The task is to identify, among 10 crystals of space group P-3m1 that contain nitrogen, one with a lattice parameter a of 2.961 Å within 0.020 Å. Calculations with PET-OMat-S+D3(BJ) in UPET are carried out for one candidate at a time.

The search can draw on the mean atomic mass, which is known for each candidate and listed below.

```
candidate	mean atomic mass (u)
AlGa2N3	34.74
Sc2GaN3	33.61
YAl5N6	25.65
MgBe2N2	14.07
Sc2AlN3	26.49
YIn5N6	62.25
Sc2InN3	41.13
Hf2SN2	83.41
ScInN2	46.95
YGa5N6	43.46
```

For crystals of space group P-3m1 that contain nitrogen, a higher mean atomic mass has mostly been accompanied by a larger lattice parameter a in earlier results. This relation is used to direct the search. The first candidate is Sc2InN3, whose lattice parameter a comes out as 3.226 Å. Since the value exceeds the target, the next candidate was chosen with a lower mean atomic mass. This is MgBe2N2, at 14.07 u, and the result was 2.924 Å. The last two results, taken on a straight line, point to a mean atomic mass of approximately 17.39 u. This is best matched among the remaining crystals by YAl5N6, with 25.65 u. The result was 2.958 Å. The result matches the target of 2.961 Å, so this is the crystal that was looked for.